Finding the shear strain between [100] and [010] for a target mean nearest-neighbour distance in Sc3Fe2Si3 (Cmcm)

At which shear strain between [100] and [010] does the mean nearest-neighbour distance of Sc3Fe2Si3 (Cmcm) come to 2.4270 Å, within 0.0005 Å? This is answered with calculations in SIESTA 5.4.2, using LDA. Runs can be carried out at 0, +1.12, +2.25 and +3.38 % and at no other settings.

We begin with a run at +2.25 %. This gives 2.4236 Å. The value so far is too low. The direction of change is not yet known. A run at 0 % is made to find it. It gives 2.4297 Å. A straight line through the last two runs reaches the target at about +1.0 %. The nearest available setting is +1.12 %. It gives 2.4267 Å. This value is close enough to 2.4270 Å. The search ends after three runs.

The following table collects every run described so far. The rows follow the order of the calculations.

```
strain (%)  mean nearest-neighbour distance (Å)
2.25                                     2.4236
0                                        2.4297
1.12                                     2.4267
```